Finding the biaxial strain in the (0001) plane that gives In2O3 (R-3c) the wanted minimum direct gap

The goal is to find the biaxial strain in the (0001) plane at which the minimum direct gap for In2O3 (R-3c) comes to 1.972 eV, within 0.010 eV. I ran LAK calculations in VASP at several settings. Before these calculations, the structures had been relaxed with PBE, which is another method. Only -2, -1, 0, +1 and +2 % are available as settings for the runs, so intermediate values can't be checked directly.

I started at 0 % and got 1.881 eV. The value is below the target, but a single run doesn't show the direction. A second run at +2 % gives 1.730 eV. A straight-line fit to the last two runs points to about −1.2 %. The nearest setting is −1 %, with a result of 1.935 eV. Going by a straight line through the previous two points, the target should be near −1.5 %. At −2 %, the nearest setting on offer, the result is 1.979 eV. That's within the tolerance, so the search is done.